The goal is a volume per atom of 15.605 Å³ for WMo (R-3m), give or take 0.030 Å³. The question is what pressure gets there. We use PET-OMAD-S calculations in UPET to find out. Runs were possible at a fixed set of settings only. These were 0, 3, 6 and 12 GPa.

At 0 GPa, the calculation gives 15.949 Å³. It is known that pressure lowers the volume per atom. With the value too high, the search turns to 3 GPa. The result there is 15.774 Å³. Fitting a straight line to the last two runs gives about 5.9 GPa. So the next run is at 6 GPa. It gives 15.611 Å³. That is within the tolerance, and the search ends.